**Biaxial strain in the (0001) plane required for a target in-plane stress in ScAlIn2O6 (R3)**

Sought: the biaxial strain in the (0001) plane that gives ScAlIn2O6 (R3) an in-plane stress of -4.757 GPa ± 0.900 GPa. Method: MACE-MPA-0+D3(BJ). Program: MACE. Calculations are available only at -2.4, -1.2, +1.2 and +2.4 %.

Starting at +1.2 %, the value obtained is 4.213 GPa.

It is known that more stretching needs more tensile stress. As the value so far is too high, the search continued with -2.4 %. The result was -9.367 GPa.

A straight line through the last two results puts the target near -1.2 %. At -1.2 %, the nearest setting available, the value is -4.520 GPa.

The deviation from the target -4.757 GPa is within the tolerance, so the search stops here.